This search covers 11 crystals that contain gallium. The target is a formation energy of −0.514 eV/atom, within 0.050 eV/atom. r2SCAN calculations in the unnamed plane-wave code are run for one candidate at a time. The mean nearest-neighbour distance of each candidate is known from earlier calculations. The values are listed below.

```json
[
  {"candidate": "AlGa2In2As5", "structure": "I-4m2", "mean nearest-neighbour distance (Å)": 2.5025},
  {"candidate": "Sc2GaN3", "structure": "Cmc2_1", "mean nearest-neighbour distance (Å)": 2.0020},
  {"candidate": "Sc2GaCo", "structure": "P4/mmm", "mean nearest-neighbour distance (Å)": 2.7858},
  {"candidate": "Al4GaIn5Sb8As2", "structure": "C2", "mean nearest-neighbour distance (Å)": 2.6667},
  {"candidate": "ZnGaAu", "structure": "half-Heusler", "mean nearest-neighbour distance (Å)": 2.6166},
  {"candidate": "Ga4In3Sb7", "structure": "R3m", "mean nearest-neighbour distance (Å)": 2.7026},
  {"candidate": "AlGaInAs3", "structure": "Cc", "mean nearest-neighbour distance (Å)": 2.4805},
  {"candidate": "Al2Ga3InN6", "structure": "Cm", "mean nearest-neighbour distance (Å)": 1.9321},
  {"candidate": "GaAgPtRu", "structure": "F-43m", "mean nearest-neighbour distance (Å)": 2.6851},
  {"candidate": "Al2Ga3InSb6", "structure": "Cm", "mean nearest-neighbour distance (Å)": 2.6724},
  {"candidate": "AlGaIn2O6", "structure": "P-6m2", "mean nearest-neighbour distance (Å)": 1.9595}
]
```

For crystals that contain gallium, earlier results link the mean nearest-neighbour distance and the formation energy. Where the mean nearest-neighbour distance is larger, the formation energy is mostly higher. This guides the selection.

We start with AlGa2In2As5. The calculation gives −0.447 eV/atom.

Too high, so we move to a smaller mean nearest-neighbour distance. The candidate is AlGaInAs3, at 2.4805 Å. The calculation yields −0.485 eV/atom.

The tolerance is met by this crystal. The search took two runs in total.